Among 10 crystals of space group P-3m1, which one has an elastic constant C13 of 83.9 GPa (within 6.0 GPa)? We compute candidates singly with SevenNet-0 in SevenNet.

For each candidate, the table gives the mean nearest-neighbour distance known from earlier calculations.

| candidate | mean nearest-neighbour distance (Å) |
|---|---|
| Al6CoNi2 | 2.42 |
| Co2NiGe6 | 2.43 |
| HfWN2 | 2.21 |
| CrPdSb2 | 2.76 |
| Pb3Se2S | 3.06 |
| Zr2HfCN2 | 2.29 |
| Cu2Pt3 | 2.54 |
| Na2FeCoO4 | 2.15 |
| Mg3Bi2 | 3.02 |
| Al2Cu9Ru | 2.50 |

To choose candidates, we use a trend from earlier results: among crystals of space group P-3m1, a larger mean nearest-neighbour distance mostly comes with a lower elastic constant C13.

A first calculation for Zr2HfCN2 yields 175.4 GPa. That is too high, so we take a crystal with a larger mean nearest-neighbour distance: CrPdSb2, with 2.76 Å. It gives 84.0 GPa. With 84.0 GPa, CrPdSb2 answers the question after two runs.